At which strain along [001] under uniaxial stress does Al2SbP (P-4m2) have a phonon-limited hole mobility at 300 K across the stress of 713.9 cm²/(V s), to within 3.0 cm²/(V s)? Calculations with PBEsol in Quantum ESPRESSO are used to answer this. For the mobility, the bands were fitted to HSE06 in VASP, and the electron–phonon couplings come from a GGA in Quantum ESPRESSO. Runs are possible only at the following settings: -0.75, 0, +0.75 and +1.5 %.

Starting at 0 %, the calculation gives 763.6 cm²/(V s).

The result lies above the target. To find out which way to move, a second run is made at −0.75 %, giving 712.3 cm²/(V s). That is close enough to 713.9 cm²/(V s), and the search stops after two runs.